Goal: the pressure that brings the bulk modulus of CaS (rock salt) to 77.8 GPa, within 0.8 GPa. Each run is a calculation with PBEsol in Quantum ESPRESSO. The setup allows runs at 0, 1, 2 and 4 GPa, with no settings in between or beyond these.

Starting at 2 GPa, the calculation gives 70.0 GPa. That is lower than wanted. A second run at 0 GPa, to find the direction, gives 61.8 GPa. Linearly, the last two runs point to about 3.9 GPa. The run at 4 GPa, as close as the settings allow, gives 77.9 GPa. This lies within the tolerance of the target, so the search ends here.